Which thickness of a hydrogen-capped film with (110) faces gives SiGe (zinc blende) the ionisation energy we want

The question here is at which thickness of a hydrogen-capped film with (110) faces the ionisation energy of SiGe (zinc blende) reaches 4.9 eV, within 0.1 eV. We answer it with r2SCAN calculations in VASP 6.6.1. The available settings are 3.9, 5.9, 7.9 and 9.8 Å, and no others can be run.

The first run, at 3.9 Å, gives 5.2 eV. The first run already used the setting at one end of the range, and the result came out too high. That leaves only the settings on one side, so the next run uses 5.9 Å, which gives 4.9 eV. The target of 4.9 eV is met within the tolerance, and the search ends here.